This memo tracks a search: for Mg2Ge (antifluorite), what biaxial strain in the plane normal to [111] brings the volume per atom to 21.17 Å³ within 0.05 Å³? Each run uses PBEsol in the unnamed code. We can run the calculations at -2.5, -2.08, -1.67, -1.25, -0.83, -0.42, 0, +0.42, +1.25, +1.67, +2.08 and +2.5 % and at no other settings.

The first run, at +2.5 %, gives 22.33 Å³. So far the result is too high. We know that stretching a crystal usually gives it more volume, so that points to +2.08 % as the next setting. It gives 22.19 Å³. A straight line through the last two runs reaches the target at about -0.98 %. The nearest available setting is -0.83 %, which gives 21.20 Å³. Close enough to the target of 21.17 Å³, so we are done after three runs.